Finding the share of As replaced by Sb that gives AlInAsP (Pmm2) the mean nearest-neighbour distance we want

Our task is to find the share of As replaced by Sb at which AlInAsP (Pmm2) has a mean nearest-neighbour distance of 2.482 Å, within 0.003 Å. We shall do this by running PET-OMat-S calculations in UPET. Runs are possible at 0, 33.3, 66.7 and 100 %, and at no other settings in between or beyond these.

At 33.3 %, the first run comes out at 2.502 Å. This is above the target. To see which way to move, we need a second run, so we try 100 % and get 2.550 Å. Fitting a straight line to the last two runs puts the target at about 6 %. Running at the nearest available setting, 0 %, we obtain 2.481 Å. That falls within the tolerance, and the search is complete.